At which pressure does the lattice parameter c of Nb2W2Se7S (P3m1) reach 24.6316 Å, within 0.0700 Å? I answer this question with calculations using LDA in VASP 6.6.1. The available data are limited to the settings 0, 2, 4 and 8 GPa.

I started the search at 8 GPa, where the value comes out as 23.7464 Å. It is known that pressure usually shortens the lattice parameters. With the current value too low, this points me towards 4 GPa, where the result is 24.2172 Å. Drawing a straight line through the two most recent points, I expect the target at about 0.5 GPa. The nearest setting I can use is 0 GPa, giving 25.1797 Å. The straight line through the previous two results meets the target near 2.3 GPa. I chose 2 GPa as the closest setting and obtained 24.6072 Å. That is close enough to 24.6316 Å, and the search is complete.